**A target minimum direct gap among crystals of space group I-4m2**

Which of these 10 crystals of space group I-4m2 has a minimum direct gap of 0.222 eV, within 0.050 eV? We find out by calculating one candidate after another with PBE+D3 in CP2K 2026.2. The crystal structures were relaxed beforehand with PBEsol, a different method from the one used here. The table lists the known mean atomic mass of each candidate.

```
candidate    mean atomic mass (u)
Ga5As2P3                       59
Al5In2Sb7                      87
Al5As2P3                       38
Al2BP3                         26
Al2Ga2B3As7                    54
AlIn2Sb3                      104
Al5In2As7                      64
BaLiGaP2                       55
In5As2P3                       82
Al5In2P7                       42
```

Earlier results on crystals of space group I-4m2 link the two properties. Where the mean atomic mass is higher, the minimum direct gap is mostly smaller, and this guides which candidate to try. First candidate: Al2Ga2B3As7. Its minimum direct gap comes out at 0.676 eV. Too high. So next a crystal with a higher mean atomic mass: Al5In2Sb7, whose mean atomic mass is 87 u. It gives 0.909 eV. The result for Al5In2Sb7 moved away from the target, against the rule of thumb. So the mean atomic mass is not all that counts. The search goes on. Since that is too high, we pick a crystal with a higher mean atomic mass, namely AlIn2Sb3 at 104 u. It gives 0.255 eV. That settles it. This crystal is the one looked for.